### Biaxial strain in the (001) plane as a route to a target volume per atom in TiN (rock salt)

The biaxial strain in the (001) plane is varied until the volume per atom of TiN (rock salt) comes to 8.622 Å³, within 0.030 Å³. The runs use PET-OMAD-S in UPET. Only -4.5, -3, -1.5 and 0 % are possible as settings for the runs.

The first run, at 0 %, gives 9.280 Å³. The current result is too high, and stretching a crystal usually gives it more volume. The search therefore continues with -3 %, which gives 8.837 Å³. A straight line through the last two points crosses the target at about -4.5 %. Of the available settings, -4.5 % is nearest. It gives 8.612 Å³. This is within the tolerance. The search is complete.